Task: among 9 crystals of space group Fmmm, find one with a density of 7.586 g/cm³ to within 0.300 g/cm³. Candidates are calculated one after another with PET-OMAD-S in UPET 0.3.1. We already have the mean atomic mass for all candidates, listed here:

```
candidate   mean atomic mass (u)
NaAuPb                     142.4
TaW6                       183.4
HfMoSi                     100.8
Ti2W3                      129.5
TaMoSi                     101.7
ZrMoSi                      71.8
Cs3KPd2Cl8                  66.7
TiMoSi                      57.3
GaInTeSe                    97.8
```

In earlier results for crystals of space group Fmmm, those with a higher mean atomic mass mostly showed a higher density. So we lean on the mean atomic mass when choosing.

HfMoSi goes first and gives 10.546 g/cm³. The last result is above the target, so the search moves to a lower mean atomic mass. ZrMoSi, with 71.8 u, gives 7.407 g/cm³. That matches 7.586 g/cm³ within the tolerance, so this is our crystal.